### A numerical search through crystals of space group R3m that contain arsenic for a wanted formation energy

I want to find, among 14 crystals of space group R3m that contain arsenic, one with a formation energy of −0.28 eV/atom, within 0.02 eV/atom. I compute the candidates one after another with PBEsol in Quantum ESPRESSO. Known beforehand is the mean atomic mass of each candidate, as listed here:

```
candidate	mean atomic mass (u)
Al4GaSb2As3	64.59
Ga6InAs7	75.54
Al3In2AsP4	50.94
Ga4InSbAs4	81.52
Al3Ga4As7	63.16
Al4SbAs2P	51.31
Sb3AsSe3	96.73
Ga7AsP6	53.49
In2AsP	83.88
GaBSbAs	69.30
Al5AsP2N2	29.98
Al5As3P2	42.16
Ga3In4Sb6As	105.28
Ga4In3As5P2	75.71
```

In earlier results for crystals of space group R3m that contain arsenic, the ones with a higher mean atomic mass have mostly shown a higher formation energy. This guides which candidate I try next.

For the first candidate, Ga4InSbAs4, the result is −0.22 eV/atom. The last value is too high. I continue with Ga6InAs7, whose mean atomic mass of 75.54 u is lower, and get −0.28 eV/atom. With this crystal the target is met, and I end the search after two runs.